We searched for the biaxial strain in the (001) plane that brings the effective hole mass of W2Mo2SeS7 (Pm) to 0.767 mₑ within 0.004 mₑ, calculating each setting with PBE+D3(BJ) in GPAW 26.7.0. The available runs are restricted to -1.5, -1, -0.5 and 0 %, and intermediate settings were not computed.

A first calculation at -1.5 % yields 0.798 mₑ. With the first run at an extreme setting giving too high a value, there was only one way to go, and -1 % was run next, giving 0.766 mₑ. The target, 0.767 mₑ, is thus reached within the tolerance after two runs, and the search ends. An interpolation between the runs puts the point of exactly 0.767 mₑ near -1.016 %.